The task is to find the biaxial strain in the (001) plane that gives LiInIr4O8 (F-43m) an in-plane stress of 2.82 GPa, to within 0.30 GPa. The runs use PBE in SIESTA. Calculations are available only at the following settings: -2, -1, +1 and +2 %.

We start at -2 % and obtain -2.83 GPa. So far the result is too low. It is known that more stretching needs more tensile stress. The search therefore continues with -1 % and obtains -1.41 GPa. Drawing a straight line through the last two results puts the target near +2.0 %. At the nearest setting, +2 %, the result is 2.88 GPa. The search is complete, since the result now meets the target of 2.82 GPa within the tolerance. It used three runs.

The runs described above are gathered here, with the earliest first.

| strain (%) | in-plane stress (GPa) |
|---|---|
| -2 | -2.83 |
| -1 | -1.41 |
| 2 | 2.88 |